**Matching a wanted electron affinity within a set of films that contain germanium**

The search covered 8 films that contain germanium, and the aim was an electron affinity of 3.74 eV, within 0.03 eV. The electron affinity was obtained for each candidate in turn with rev-vdW-DF2 in CP2K. The calculations started from structures that had already been relaxed with PBE. The table below lists the band gap of the candidates, taken from earlier calculations.

<table>
<tr><th>candidate</th><th>crystal structure</th><th>film</th><th>band gap (eV)</th></tr>
<tr><td>SiGe(001)</td><td>Pnma</td><td>6.8 Å, H-capped</td><td>0.956</td></tr>
<tr><td>Ge5Sn(11-20)</td><td>P3m1</td><td>4.2 Å, H-capped</td><td>1.604</td></tr>
<tr><td>Si2Ge2SnC(100)</td><td>Imm2</td><td>3.8 Å</td><td>0.854</td></tr>
<tr><td>SnGeSiC(11-20)</td><td>P3m1</td><td>3.7 Å</td><td>0.688</td></tr>
<tr><td>Si2Ge3Sn(100)</td><td>Pmn2_1</td><td>4.1 Å, H-capped</td><td>1.948</td></tr>
<tr><td>SiGe2Sn(11-20)</td><td>P3m1</td><td>6.2 Å, H-capped</td><td>1.762</td></tr>
<tr><td>Ge3TeSeS(010)</td><td>Cm</td><td>4.0 Å</td><td>0.916</td></tr>
<tr><td>Si3Ge3SnC(010)</td><td>Cm</td><td>3.8 Å</td><td>0.710</td></tr>
</table>

Earlier results for films that contain germanium had shown that those with a larger band gap mostly had a smaller electron affinity, and this guided the choice.

The first candidate was Ge3TeSeS(010), whose electron affinity came out at 4.28 eV.

The result exceeded the target, and a candidate with a larger band gap was chosen, Ge5Sn(11-20) at 1.604 eV. This gave 3.51 eV.

This was too low, so a crystal with a smaller band gap was taken next: SiGe(001), whose band gap was 0.956 eV. It gave 3.73 eV.

With this, the crystal in question had been found, and the search concluded.